## Picking one of the crystals of four elements by its minimum direct gap

The goal is a minimum direct gap of 1.87 eV, within 0.04 eV. The candidates are 10 crystals of four elements. We calculate them one after the other with PBEsol+D3, using GPAW 26.7.0. Before these calculations, the structures were relaxed with a different method, PBEsol. Each candidate has a known mean atomic mass. You find it in the following table.

| candidate | mean atomic mass (u) |
|---|---|
| MgGa4CdO8 (F-43m) | 38.83 |
| Zn3PbSe2S2 (Cmm2) | 78.18 |
| Mg4ZnCdO6 (P2/m) | 30.92 |
| Cs2Pb2Br3Cl3 (P-4m2) | 102.63 |
| Zn3CdSe2S2 (Cmm2) | 66.33 |
| BaSr2Sn3O9 (P4/mmm) | 54.18 |
| Al7GaSb4As4 (Cm) | 65.33 |
| AlGaHgSe4 (I-4) | 87.60 |
| Ba2LiInO4 (P4/mmm) | 57.55 |
| Zn3SnSe2S2 (Cmm2) | 67.11 |

We use a trend from earlier results. In crystals of four elements, a higher mean atomic mass usually comes with a smaller minimum direct gap.

1. For AlGaHgSe4, the first candidate, the minimum direct gap is 1.35 eV.
2. The value is below the target. So the next crystal should have a lower mean atomic mass. Zn3CdSe2S2 has 66.33 u, and it gives 1.21 eV.
3. The rule of thumb fails for Zn3CdSe2S2. Its result moved away from the target. So the mean atomic mass alone does not decide it. We go on. Since the result was below the target, I moved to a lower mean atomic mass and took MgGa4CdO8 (38.83 u). This gave 2.29 eV.
4. We draw a straight line through the last two results. It points to a mean atomic mass of about 49.52 u. The closest remaining crystal is BaSr2Sn3O9 (54.18 u). Its result is 1.89 eV.

The search ends here, after four runs. This is the crystal we looked for.